## The volume per atom at which Re (diamond) reaches a target pressure

We determine the volume per atom at which Re (diamond) has a pressure of 0 GPa. The tolerance is 1 GPa. Calculations use revPBE as implemented in the unnamed code. Calculations are available only at 21.878, 22.79, 23.702 and 25.525 Å³.

The first run, at 25.525 Å³, gives -15 GPa.
The result to date is too low. The next step follows from the fact that a smaller volume means a higher pressure. Setting 22.79 Å³ gives 0 GPa.
It matches 0 GPa within the tolerance. The search ends after two runs.